Which of 10 crystals of space group Amm2 has a maximum zone-centre phonon frequency without LO shift of 689.0 cm⁻¹, within 20.0 cm⁻¹? We answer this by calculating one candidate at a time with MACE-MPA-0 in MACE. For each candidate, the mean nearest-neighbour distance is known from previous calculations, as listed here.

```
candidate,mean nearest-neighbour distance (Å)
Ni3Pd2PtSi3,2.36
Fe3NiPdPt,2.62
Ba2TiPbO6,2.15
Ba2NbPbO6,2.16
CrWSi2Ge2,2.58
Fe2CoPd,2.55
Ti4Cr4CN7,2.03
KScHf2O6,2.10
LiGaNi3Cu3,2.52
La2YScO6,2.22
```

Previous results for crystals of space group Amm2 suggest a rule we can use here: a larger mean nearest-neighbour distance mostly comes with a lower maximum zone-centre phonon frequency without LO shift. We pick candidates accordingly.

We start with KScHf2O6 and obtain a maximum zone-centre phonon frequency without LO shift of 781.7 cm⁻¹. Too high. The next candidate should have a larger mean nearest-neighbour distance, so we take La2YScO6, whose mean nearest-neighbour distance is 2.22 Å. Result: 594.0 cm⁻¹. From a linear estimate through the two most recent results, the target should lie at a mean nearest-neighbour distance of about 2.16 Å. The next candidate is Ba2NbPbO6, with 2.16 Å, and it gives 677.8 cm⁻¹. The search is complete: this is the crystal we were after, found after three runs.